Goal: a density of states near the Fermi level of 0.433 states/eV per atom, within 0.008 states/eV per atom, among 13 crystals of space group P4/mmm. Method vdW-DF-C09, program SIESTA 5.4.2, one crystal per run. Relaxation was done separately, with r2SCAN. Mean atomic mass of each candidate, already known:

| candidate | mean atomic mass (u) |
|---|---|
| WMo2 | 125 |
| TaMo2 | 124 |
| Al4Ni3Ag | 49 |
| Cu7Ir | 80 |
| Al5Ni | 32 |
| TiTaAl6 | 49 |
| TaAl6Cu | 51 |
| Al4Ni3Pt | 60 |
| Ba2ZrRuO6 | 56 |
| NiIrSn4 | 121 |
| Al5Cu | 33 |
| Al4Ni3Pd | 49 |
| Al5Pt | 55 |

Previous results for crystals of space group P4/mmm: higher mean atomic mass, mostly higher density of states near the Fermi level. Used to order the candidates. Run 1, Al5Ni: density of states near the Fermi level 0.377 states/eV per atom. To bring the result up, Ba2ZrRuO6 is calculated next, with a higher mean atomic mass of 56 u. It gives 0.434 states/eV per atom. That meets the target of 0.433 states/eV per atom, so this crystal is the one looked for. Stopped after two runs.